The question here is at which biaxial strain in the (0001) plane the density of ScTaInC (P6_3mc) reaches 8.807 g/cm³, within 0.020 g/cm³. We answer it with PET-OMAD-S calculations in UPET. The available settings are limited to -1.6, -0.8, 0, +0.8 and +1.6 %.

At 0 %, the first calculation yields 9.017 g/cm³. Our current value is too high, and stretching a crystal usually lowers its density. The search therefore moves to +0.8 %, which gives 8.915 g/cm³. Drawing a straight line through the last two results, we expect the target near +1.65 %. We take the closest available setting, +1.6 %, and get 8.814 g/cm³. The result is close enough to the target, so we are done after three runs.